The task is to identify, from 10 crystals of space group Pm-3m, a crystal whose transverse speed of sound equals 2.39 km/s within 0.10 km/s. I proceed candidate by candidate, calculating the transverse speed of sound with PBEsol in Quantum ESPRESSO 7.5.

The following table shows the mean atomic mass for each candidate, known in advance.

| candidate | mean atomic mass (u) |
|---|---|
| CaB6 | 15.0 |
| KAg3Br4 | 85.3 |
| SrPb3Se4 | 128.1 |
| Sr3AsBr3 | 82.5 |
| Zr3TaC4 | 62.8 |
| ScPb3S4 | 99.3 |
| BaB6 | 28.9 |
| La3PbC | 127.2 |
| NiIr3Si8 | 71.7 |
| SrB6 | 21.8 |

Earlier results for crystals of space group Pm-3m show that those with a higher mean atomic mass mostly have a lower transverse speed of sound. I use this to guide the choice of the next candidate.

I began with SrB6, for which the transverse speed of sound comes out as 5.66 km/s.

As the value is too high, I went on to KAg3Br4, whose mean atomic mass of 85.3 u is higher. The calculation gives 1.39 km/s.

A straight line through the last two results puts the target at a mean atomic mass of about 70.4 u. Of the remaining candidates, NiIr3Si8 comes nearest, at 71.7 u, and it gives 2.40 km/s.

This is the crystal I was looking for, so the search ends here, after three runs.